We want to find the pressure that brings the mean nearest-neighbour distance of Al3In3P2N4 (P3m1) to 2.111 Å, give or take 0.003 Å, using PBE in GPAW 26.7.0. Runs can be done at 0, 3, 6 and 9 GPa, but not at any setting in between or beyond.

At 0 GPa, the first result is 2.131 Å. The value we have is too high, and we know that pressure usually brings the atoms closer together. That points us to 3 GPa. This run gives 2.112 Å. That falls close enough to 2.111 Å, and the search is done.